A maximum atomic spin moment of 3.27 μB, with a tolerance of 0.20 μB, is to be found among 11 crystals of space group Fd-3m. Each candidate is calculated separately with PBE+U in VASP 6.6.1.

The following table lists the previously calculated volume per atom of each candidate.

| candidate | volume per atom (Å³) |
|---|---|
| Mn2In2O7 | 10.9 |
| Mn2Cu2OF6 | 12.5 |
| Gd3GaRu2 | 21.7 |
| Mn2Ni2OF6 | 11.9 |
| Mn2Au2OF6 | 14.0 |
| Mg2Co2OF6 | 11.5 |
| Gd2Mn2O7 | 11.8 |
| NaGdTe2 | 32.5 |
| Mn2Ag2OF6 | 13.9 |
| Cr2Rh2O7 | 10.1 |
| Lu2V2O7 | 11.3 |

Among crystals of space group Fd-3m, volume per atom and maximum atomic spin moment mostly rise together according to earlier results. This trend was used to pick the next candidate.

The search begins with Mn2Au2OF6. Its maximum atomic spin moment comes out as 4.38 μB. This is too high, so a crystal with a smaller volume per atom is taken next: Mn2In2O7, with a volume per atom of 10.9 Å³. It gives 3.19 μB. This is therefore the crystal that was being looked for, with the target of 3.27 μB met within tolerance.